Calculations with LDA, run in GPAW, are used to locate the pressure at which the change in volume per atom of Cu2IN (I-4m2) comes to −7.097 %, with a tolerance of 0.300 %. Calculations are available at 2, 4, 6 and 8 GPa and at no other settings.

A first calculation is made at 6 GPa and returns −5.663 %. With only one value, and that one above the target, the direction of the next step is not yet known. A run at 2 GPa is therefore added, giving −2.083 %.

According to a straight line through the two most recent results, the target lies at about 7.6 GPa. Since the nearest setting available is 8 GPa, the next run is made there and gives −7.181 %. With this result inside the tolerance, the search stops here, having taken three runs.